Tuning the minimum direct gap of WGeO5 (I4mm) by pressure

The minimum direct gap of WGeO5 (I4mm) is to reach 2.422 eV, within 0.006 eV, by choice of the pressure. Runs use revPBE in GPAW 26.7.0. The structures used here were relaxed with PBEsol in advance. Runs are possible only at the following settings: 0, 1.5, 3, 4.5 and 6 GPa.

Starting at 0 GPa gives 2.357 eV. The result of the first run, made at an end of the range, is too low. Only settings on one side are left, and 1.5 GPa comes next, giving 2.410 eV. Right direction, too short a step. The next run, at 3 GPa, gives 2.440 eV. The search ends without a match. The results for 1.5 GPa and 3 GPa, which are neighbours, bracket 2.422 eV, yet both fall outside the tolerance. The closest is 1.5 GPa at 2.410 eV, and linear interpolation puts the target near 2.1 GPa.